The question is which of 11 crystals that contain indium has a volume per atom of 17.20 Å³, to within 0.70 Å³. To answer it, we calculate the volume per atom candidate by candidate, using rev-vdW-DF2 in VASP.

For every candidate, the mean atomic mass is known in advance:

```
candidate	structure	mean atomic mass (u)
ScInGe2Sb2Te8	R3m	112
In2Ge4O11	P-1	41
LuAl2InO6	P4/mmm	44
InCuAg	I4mm	95
InGe2BiTe5	P3m1	123
InSb3Te6	Pm	125
InBN2	P-62m	38
InBi3Se6	R3m	122
InN	rock salt	64
GaInN2	P3m1	53
V2InN	P6_3/mmc	58
```

Earlier results for crystals that contain indium show that those with a higher mean atomic mass mostly have a larger volume per atom. We use this to guide our choice. The first candidate is InBi3Se6, which gives 28.13 Å³. The value is above the target. We move to a lower mean atomic mass and pick InN, with 64 u, which gives 12.83 Å³. The value is below the target. We move to a higher mean atomic mass and pick InCuAg, with 95 u, which gives 17.12 Å³. So this is the crystal we were looking for, and the search stops here after three runs.